To find where the Poisson's ratio of Si (P6_3/mmc) equals 0.253 within 0.003, we vary the pressure and calculate each setting with PBEsol in Quantum ESPRESSO 7.5. We compute this quantity only at 0, 2, 4 and 8 GPa.

The first run, at 0 GPa, gives 0.234.

The search starts at one end of the range, where the value turns out too low. The remaining settings all lie on one side, and the run with 2 GPa returns 0.251. This run satisfies the tolerance and completes the search.